Question: at what biaxial strain in the (0001) plane does the density of BeSe (wurtzite) reach 4.548 g/cm³, within 0.020 g/cm³? I answered this with PBEsol calculations in VASP. Only -3, -1.5, 0, +1.5 and +3 % can be run, and nothing in between.

Starting at 0 % gives 4.314 g/cm³.

Current result: too low. Stretching a crystal usually lowers its density, so the correction points one way, and −3 % is the next run. It gives 4.536 g/cm³. The target was 4.548 g/cm³, and this result is within the tolerance, which ends the search.